Among 10 crystals that contain lead, we seek one with a longitudinal speed of sound of 6.13 km/s to within 0.10 km/s, calculating the longitudinal speed of sound with LDA in GPAW for one candidate at a time. The mean atomic mass, already known for every candidate, is listed below.

| candidate | structure | mean atomic mass (u) |
|---|---|---|
| PbClF | P4/nmm | 87 |
| MgPb3Se4 | Pm-3m | 120 |
| LaPdPb2 | P4/mmm | 165 |
| NbAlPb2O6 | Fm-3m | 63 |
| SnPb2TeSe2 | I4/mmm | 136 |
| Hg3PbF8 | Pm-3m | 80 |
| Mg3PbS4 | Pm-3m | 51 |
| SiGe2Pb | P-4m2 | 95 |
| YCdPb | half-Heusler | 136 |
| CsPbI3 | cubic perovskite | 144 |

The choice of candidates is guided by the observation, from earlier results for crystals that contain lead, that a higher mean atomic mass tends to coincide with a lower longitudinal speed of sound.

MgPb3Se4 is calculated first and gives 3.67 km/s. As this falls short of the target, a crystal with a lower mean atomic mass is chosen next: NbAlPb2O6, with 63 u, which gives 6.11 km/s. The target is reproduced within the tolerance, and this crystal is accordingly selected.